The biaxial strain in the (100) plane at which GaInBr2Cl2 (C2/m) reaches a target in-plane stress

The question was at which biaxial strain in the (100) plane the in-plane stress of GaInBr2Cl2 (C2/m) comes to -0.563 GPa, within 0.100 GPa. We answered it with rev-vdW-DF2 calculations in Quantum ESPRESSO 7.5. No setting other than -2, -1, +1 and +2 % is accessible to the calculations.

A first calculation at +1 % yielded 0.516 GPa. So far the result is too high. It is known that more stretching needs more tensile stress. The search therefore moves to -2 %. There the value is -1.084 GPa. Drawing a straight line through the last two results gives about -1.0 % for the target. The closest setting available, -1 %, gave -0.540 GPa. This lies within the tolerance of the target value. No further runs are needed.